# Tuning the volume per atom of GeBiSbSe4 (I-4m2) by pressure

For GeBiSbSe4 (I-4m2), which pressure gives a volume per atom of 23.52 Å³ within 0.10 Å³? Calculations with PBEsol in VASP 6.6.1 decide. Only the settings 0, 2, 4 and 8 GPa are available for calculation.

At 2 GPa, the first run gives 25.44 Å³. It is known that pressure lowers the volume per atom. With the value too high, the search moves to 8 GPa, which gives 23.50 Å³. The result lies within the tolerance around the target 23.52 Å³. The search stops after two runs.